Among crystals of three elements: a crystal with a specified transverse speed of sound

One candidate at a time, the transverse speed of sound of 13 crystals of three elements is calculated with SevenNet-l3i5+D3(BJ) in SevenNet until one comes to 2.3 km/s within 0.1 km/s. Each candidate's mean atomic mass is known in advance:

```
candidate              mean atomic mass (u)
HfRhBi (half-Heusler)                 163.5
AlNO4 (P3_221)                         17.5
La3YO6 (Pm)                            60.2
Cs3CdCl5 (I4/mcm)                      76.5
Mg4HgO5 (Immm)                         37.8
YInO3 (R32)                            50.3
In2AsP (P-4m2)                         83.9
Sc3InO6 (R3)                           34.6
Sc5Al3N8 (R-3m)                        26.1
Sc4AlN5 (R-3m)                         27.7
BaZrO3 (I4/mcm)                        55.3
LiScSe2 (I4_1/amd)                     52.5
Ti2Si3C5 (R3m)                         24.0
```

For crystals of three elements, earlier data link a higher mean atomic mass to a lower transverse speed of sound in most cases, and this steers the selection. First comes Sc3InO6. Its transverse speed of sound is 3.9 km/s. As the value is above the target, In2AsP is chosen next for its higher mean atomic mass of 83.9 u. It yields 2.3 km/s. This crystal is the one sought, and the search ends.